Which biaxial strain in the (100) plane gives Ta2O5 (Cmmm) a mean nearest-neighbour distance of 1.9411 Å, to within 0.0005 Å? Calculations with r2SCAN+rVV10 in VASP are used to find out. Consider only -0.5, 0, +0.5 and +1 %, since runs at any other setting are not possible here.

A first calculation at 0 % gives 1.9341 Å. The value so far is too low. Since stretching a crystal usually moves its atoms apart, the next setting is +0.5 %. It gives 1.9375 Å. The line through the two most recent results meets the target at roughly +1.03 %. Rounded to an available setting, this is +1 %, giving 1.9410 Å. The result is within the tolerance of the target value, so no further run is needed. The search took three runs.